At which biaxial strain in the (001) plane does the maximum atomic spin moment of MnMoGe2 (P2_1) come to 3.22 μB, within 0.01 μB? This is determined here by calculations with PBE, carried out in CP2K 2026.2. Only the settings -2, -1, 0, +1 and +2 % were available for the runs.

Starting from −2 %, the first result is 3.02 μB.
The opening run sat at one end of the available settings, and the value it produced was too low. The remaining candidates all lie on one side, so −1 % comes next. Its result is 3.09 μB.
A straight line through the last two runs reaches the target at about +0.9 %. The nearest available setting is +1 %, which gives 3.22 μB.
The value of 3.22 μB at +1 % satisfies the target of 3.22 μB, and the search is complete after three runs.